## Which of the crystals that contain cadmium has the bulk modulus we want

The question is which of 12 crystals that contain cadmium reaches a bulk modulus of 46.12 GPa, give or take 3.00 GPa. Each candidate gets its own PBEsol calculation in CP2K 2026.2.

For each candidate, the volume per atom is already known from earlier calculations, as shown in the table.

| candidate | structure | volume per atom (Å³) |
|---|---|---|
| Cd4TeSe2S | P3m1 | 29.245 |
| CaY4CdSe8 | F-43m | 29.327 |
| Cd2TeSe | R3m | 31.766 |
| TaCd3 | Cu3Au type | 19.176 |
| LiCdPdSn | F-43m | 17.735 |
| CdSe | wurtzite | 28.594 |
| CdSe | rock salt | 22.606 |
| Cd2SeO | P-4m2 | 21.314 |
| CdPb2S3 | P-3m1 | 24.434 |
| CdSnO3 | R-3 | 13.365 |
| InCd3 | Cu3Au type | 22.372 |
| CdPb3Se4 | Pm-3m | 27.940 |

So to pick the next candidate, we lean on what earlier results show for crystals that contain cadmium: those with a larger volume per atom mostly have a lower bulk modulus.

Our first calculation is for Cd2SeO, and it gives 69.02 GPa. The value being too high, the search turns to CdPb2S3, which has a larger volume per atom (24.434 Å³). Its calculated value is 64.83 GPa. Since the result is above the target, we pick CdPb3Se4 with its larger volume per atom of 27.940 Å³. That gives 53.83 GPa. The linear estimate from the last two results says volume per atom should be about 30.397 Å³. We take CaY4CdSe8, with 29.327 Å³, the closest left, and get 53.68 GPa. Too high. Next is Cd2TeSe, whose volume per atom is larger at 31.766 Å³, and it gives 45.94 GPa. This crystal fits, and the search ends after five runs.